Which of 9 crystals that contain lutetium has a degree of spin polarisation near the Fermi level of 34 %, within 4 %? The degree of spin polarisation near the Fermi level is calculated with r2SCAN in VASP, one candidate at a time. The geometries used here were relaxed in advance with PBE.

We already know the mean atomic mass of all candidates. Here it is:

```
candidate,mean atomic mass (u)
LuFeCoO4 (R3m),51
NaLuVO4 (I4mm),45
LuRu5 (P6/mmm),113
LuAg2RuO4 (C2/m),69
LaLuCrGa6 (F-43m),87
LuNi5 (P6/mmm),78
LuScTi2O6 (P-3m1),41
LuFePt (Imma),142
PrLuSn6 (P4/mmm),129
```

Earlier results for crystals that contain lutetium show a pattern. Those with a higher mean atomic mass mostly have a lower degree of spin polarisation near the Fermi level. That helps steer the search. First up is LuFePt, with a result of 29 %. The result is too low. The next pick is PrLuSn6, with a lower mean atomic mass of 129 u. It returns 36 %. This crystal matches 34 % closely enough. The search is over.